For TiTaAl6 (Cmmm), we want a strain normal to the plane of −1.3 % (within 0.1 %) and ask which biaxial strain in the (010) plane gives it. Calculations with PET-OMAD-S in UPET 0.3.1 were used to find out. The runs were limited to -3, -1.5, +1.5 and +3 %, so no other settings were available to us.

The first run, at −3 %, gives 1.2 %.
Since a crystal that is stretched in a plane usually gets thinner across it and our value was too high, it made sense to try −1.5 % next. That run gave 0.6 %.
A straight line through the last two runs reaches the target at about +3.2 %. The nearest setting we can use is +3 %, and it gives −1.3 %.
This is close enough to −1.3 %, and we are done after three runs.